## Thickness of a film with (110) faces needed for a given surface energy in IrRuSiGe (P4mm)

The question here is at which thickness of a film with (110) faces the surface energy of IrRuSiGe (P4mm) reaches 1.395 J/m², within 0.010 J/m². It is answered with PBEsol calculations in the unnamed code. For this question the available runs cover 4.1, 6.2, 8.2 and 10.3 Å only.

Starting at 8.2 Å, the calculation gives 1.435 J/m². That is above the target, but one run alone does not reveal the direction to take. A second run at 4.1 Å yields 1.691 J/m².

Since the step led away from the target, the next setting, 10.3 Å, lies on the opposite side. It gives 1.396 J/m². This result lies within the tolerance, and the search ends.